The question is which biaxial strain in the (100) plane brings the density of NaSb (P2_1/c) to 4.282 g/cm³, within 0.007 g/cm³. Calculations with PET-MAD-S 1.6+D3(BJ) in UPET answer it. The set of possible settings is limited to -2.4, -1.6, -0.8 and 0 %.

The first run, at 0 %, gives 4.233 g/cm³. So far the result is too low. Since stretching a crystal usually lowers its density, the next setting is -0.8 %. It gave 4.281 g/cm³. The value falls inside the tolerance. The search took two runs in all.